At what biaxial strain in the plane normal to [111] does Sn (diamond) arrive at a volume per atom of 34.63 Å³, give or take 0.08 Å³? The search below answers this with PBEsol calculations in the unnamed plane-wave code. Runs are available at -2.08, -1.67, -1.25, -0.83, -0.42, 0, +0.42, +0.83 and +1.67 % and at no other settings.

A first calculation at 0 % yields 34.97 Å³. It is known that stretching a crystal usually gives it more volume. Since the value found so far is too high, the search shifts accordingly to −0.42 %, where the result is 34.77 Å³. A straight line through the last two runs reaches the target at about −0.71 %. The nearest available setting is −0.83 %, which gives 34.57 Å³. That falls inside the tolerance, which brings the search to a close.